**Control of the band gap of ZrSnSe2S2 (single layer) by the biaxial strain in its plane**

The band gap of ZrSnSe2S2 (single layer) should reach 0.220 eV, within 0.004 eV. The biaxial strain in its plane needed for this is found from r2SCAN calculations in GPAW. Calculations are available only at the following settings: -0.5, 0, +0.5 and +1 %.

A first run is made at 0 %. It gives 0.192 eV. The result lies below the target, and one run cannot show which way to move. The run at +0.5 % gives 0.221 eV. The result meets the target of 0.220 eV within the tolerance, so no further run is needed. The search took two runs.